The density of PtS2 (CdI2 type) should come to 7.670 g/cm³, within 0.030 g/cm³. The biaxial strain in the (10-10) plane that achieves this is sought with optB88-vdW in CP2K. The available settings are -3, -1.5, 0, +1.5 and +3 %, and nothing in between can be run.

Run one: +1.5 %, giving 7.333 g/cm³. So far the result is too low, and stretching a crystal usually lowers its density. That points to 0 %, which gives 7.498 g/cm³.

A straight line through the last two runs reaches the target near -1.6 %. The nearest available setting is -1.5 %, which gives 7.669 g/cm³. Close enough to 7.670 g/cm³. The search stops after three runs.

Listed here in chronological order are all the runs just described.

```
strain (%),density (g/cm³)
1.5,7.333
0,7.498
-1.5,7.669
```